**Screening of crystals of space group I4_1/a that contain oxygen for a target value of band gap**

This search concerns 8 crystals of space group I4_1/a that contain oxygen, of which one with a band gap within 0.200 eV of 4.584 eV is to be found. Each candidate is evaluated separately in VASP 6.6.1 with PBE. The crystal structures used here had previously been relaxed with PBEsol. The mean atomic mass of each candidate is already known and is listed below.

```
candidate  mean atomic mass (u)
LaNbO4                    49.30
Na2Si2O5                  20.24
K2Si2O5                   23.82
Cu2PtO4                   55.17
HfNbO4                    55.90
ZrTiO4                    33.85
ZrGeO4                    37.98
Li2Si2O5                  16.67
```

For crystals of space group I4_1/a that contain oxygen, earlier results indicate that the band gap is mostly smaller where the mean atomic mass is higher. The candidates are chosen on this basis. Starting with ZrTiO4, a value of 3.147 eV was obtained. As the last result is too low, K2Si2O5, with a lower mean atomic mass (23.82 u), was calculated next and gave 4.544 eV. This crystal reproduces 4.584 eV within the tolerance and is therefore the one that was looked for.